### Finding the strain along [1-100] under uniaxial stress at which V2GaC (P6_3/mmc) reaches a given uniaxial stress

Consider V2GaC (P6_3/mmc). Calculations with PET-MAD-S 1.6 in UPET are used to find the strain along [1-100] under uniaxial stress at which its uniaxial stress equals 1.2 GPa, to within 0.3 GPa. We are restricted to the settings -1, -0.5, +0.5 and +1 %, and no other runs can be performed.

Starting at -0.5 %, we find -1.3 GPa.

So far the value is too low. Since more stretching needs more tensile stress, the next setting should lie on the side that corrects this, and we therefore try +0.5 %, which gives 1.2 GPa. The result lies within the tolerance, and the search for 1.2 GPa is complete after two runs.